The biaxial strain in the (010) plane at which the in-plane stress of ZrHfSe4 (Pc) reaches -2.766 GPa, within 0.300 GPa, is sought by calculations with PBE in GPAW 26.7.0. No settings other than -2, -1, +1 and +2 % were considered in the runs.

At +1 %, the first run yields 1.287 GPa.

The result is too high, and more stretching needs more tensile stress. The next setting is therefore -2 %, for which -2.663 GPa is obtained.

With this, the tolerance is satisfied. In total, two runs were made.